# Search over strain along [111] under uniaxial stress for a chosen product of resistivity and mean free path of AlNi (CsCl type)

The task is to find the strain along [111] under uniaxial stress at which the product of resistivity and mean free path of AlNi (CsCl type) reaches 7.267 ×10⁻¹⁶ Ω m², within 0.010 ×10⁻¹⁶ Ω m². Calculations with PBE in VASP answer this. Calculations are available only at -1.5, 0, +1.5 and +3 %.

Run 1 is at +3 % and gives 7.479 ×10⁻¹⁶ Ω m². A value that is too high came from the first run. That run used a setting at the end of the range. The remaining candidates all lie on one side. 0 % comes next. The result is 7.397 ×10⁻¹⁶ Ω m².

The value moved toward the target but did not reach it. A run further on, at -1.5 %, gives 7.272 ×10⁻¹⁶ Ω m². This is within the tolerance. The search ends here.